**Finding the biaxial strain in the (100) plane that gives CrWB8 (C2/m) a chosen mean nearest-neighbour distance**

We want to find the biaxial strain in the (100) plane at which CrWB8 (C2/m) has a mean nearest-neighbour distance of 1.805 Å, give or take 0.002 Å. To get there we run PET-OMat-S calculations in UPET. The settings we can run are -4.5, -3, -1.5 and 0 %, and those are the only ones available to us.

We begin at 0 %, which gives 1.840 Å. Here the physics tells us where to go: stretching a crystal usually moves its atoms apart. Our value is too high, so we step to -3 % and get 1.818 Å. A straight line through the two most recent points crosses the target at about -4.8 %. Running at the nearest setting, -4.5 %, gives 1.806 Å. This result is close enough to the target of 1.805 Å, which ends the search.